This section finds the biaxial strain in the (0001) plane that gives Cd4TeSe2S (P3m1) a minimum direct gap of 1.206 eV, within 0.020 eV. All runs used TASK as implemented in GPAW 26.7.0. The crystal structures had been relaxed beforehand with PBEsol. Only -2, -1, 0, +1 and +2 % are available as settings for the runs.

The first run, at 0 %, gives 1.392 eV. The value is too high, and one run does not show which way to go. A run at +1 % gives 1.472 eV.

From a straight line through the last two results, the target lies at about −2.3 %. At −2 %, the closest setting, the value is 1.214 eV. The target was 1.206 eV, and this result is within the tolerance. The search ended after three runs.